## Finding the number of layers that gives AlSe (C2/m) a target electron affinity

For AlSe (C2/m), we search for the number of layers that gives an electron affinity of 3.19 eV within 0.01 eV, using HSE06@PBE in GPAW. Before these calculations, we relax all crystal structures with r2SCAN+D3(BJ). A run is possible at 1, 2, 3 and 5 layers, and at no setting in between or beyond.

Starting at 2 layers, the calculation gives 3.23 eV. Since the value is too high and one run gives no direction, the next run goes to 3 layers. It returns 3.26 eV. The last step goes the wrong way, so the next run moves to the other side, at 1 layer. It gives 3.18 eV. The target, 3.19 eV, is reached within the tolerance, and the search stops.

All runs mentioned above appear in the table below, from first to last.

```
layers  electron affinity (eV)
2                         3.23
3                         3.26
1                         3.18
```